Finding the strain along [001] under uniaxial stress at which Ga2SbAs (P-4m2) reaches the wanted volume per atom

The question here is at which strain along [001] under uniaxial stress the volume per atom of Ga2SbAs (P-4m2) reaches 26.21 Å³, within 0.02 Å³. I answered it with PBE+D3(BJ) calculations in CP2K. Keep in mind that we can run it at 0, +1.5, +3 and +4.5 %, and at no other setting.

The first run was at 0 %, with a result of 26.08 Å³.

Up to now the value is too low. It is known that stretching a crystal usually gives it more volume. Following that, the search moves on to +1.5 %, where the result is 26.22 Å³.

That meets the target within the tolerance, so there was no need to go further. In all, the search used two runs.